This section reports on a search for the biaxial strain in the (100) plane at which K2BaSnO4 (C2/m) attains a mean nearest-neighbour distance of 2.321 Å, with a tolerance of 0.001 Å. All runs use PBEsol in GPAW 26.7.0. The runs are restricted to 0, +1.2, +2.4 and +3.6 %, and no other settings are available.

The initial run was made at 0 % and produced 2.306 Å. Because stretching a crystal usually moves its atoms apart, a value that is too low indicates which side of the range to pursue. The run at +1.2 % was chosen on that basis and yields 2.313 Å. A linear estimate from the last two results places the target at about +2.6 %. The run was made at +2.4 %, the closest setting available, and yielded 2.318 Å. A straight line through the last two runs reaches the target at about +3.1 %. The nearest available setting is +3.6 %, which gave 2.323 Å. Although the target of 2.321 Å lies between the results of the neighbouring settings +2.4 % and +3.6 %, neither result is within the tolerance, and the search concludes here. The closest is +3.6 %, with 2.323 Å. A linear estimate between the two results puts the target near +3.1 %.

The following table records each of these runs in the sequence in which it was performed.

\begin{tabular}{lr}
\hline
strain (\%) & mean nearest-neighbour distance (Å) \\
\hline
0 & 2.306 \\
1.2 & 2.313 \\
2.4 & 2.318 \\
3.6 & 2.323 \\
\hline
\end{tabular}